Here is how I looked for the pressure that brings the minimum direct gap of SiGe (P3m1) to 1.552 eV, within 0.008 eV. All runs used G0W0@PBEsol in VASP. Relaxation of the structures was done earlier, with PBEsol. Only 0, 1, 2 and 3 GPa are available as settings for these runs.

The first run, at 0 GPa, gave 1.435 eV. After the first result came back too low at an end of the range, the search could only go one way. 1 GPa was next in line and returned 1.484 eV.

Going by a straight line through the last two points, about 2.4 GPa should hit the target. The nearest setting, 2 GPa, gave 1.529 eV. Moving further in the same direction, to 3 GPa, gave 1.571 eV. Neither of the adjacent settings 2 GPa and 3 GPa gets within the tolerance, although 1.552 eV lies between what they give. The best of them is 3 GPa, with 1.571 eV. By linear interpolation the target would be reached at about 2.5 GPa, which is not one of the available settings.